This search covers 12 crystals that contain palladium and targets a longitudinal speed of sound of 4.644 km/s within 0.060 km/s. The longitudinal speed of sound is calculated for each candidate in turn, with PBE in GPAW. Earlier calculations give the volume per atom of each candidate, listed below.

| candidate | volume per atom (Å³) |
|---|---|
| Pd3Ge (Cu3Au type) | 15.2 |
| VPd3 (Cu3Au type) | 14.8 |
| PdRu3 (Cu3Au type) | 14.1 |
| CaPd2 (cubic Laves) | 19.3 |
| NiPdBi2 (P-3m1) | 21.5 |
| LiPd (CsCl type) | 13.5 |
| MnPd3 (Cu3Au type) | 15.1 |
| YPdBi (half-Heusler) | 25.3 |
| Pd3Rh (Cu3Au type) | 15.0 |
| InPd (CsCl type) | 18.0 |
| LuZnAlPd (F-43m) | 17.6 |
| YZnAlPd (F-43m) | 18.3 |

Since earlier results for crystals that contain palladium mostly pair a larger volume per atom with a lower longitudinal speed of sound, we choose candidates accordingly.

1. Starting with YPdBi, we obtain a longitudinal speed of sound of 3.813 km/s.
2. Since the value falls short, we try NiPdBi2, whose volume per atom is smaller at 21.5 Å³. It gives 3.398 km/s.
3. The result for NiPdBi2 moved away from the target, against the rule of thumb, so the volume per atom is not all that counts. We continue the search. Since the value falls short, we try Pd3Ge, whose volume per atom is smaller at 15.2 Å³. It gives 4.630 km/s.

This crystal fits the search, and no further candidates need to be checked.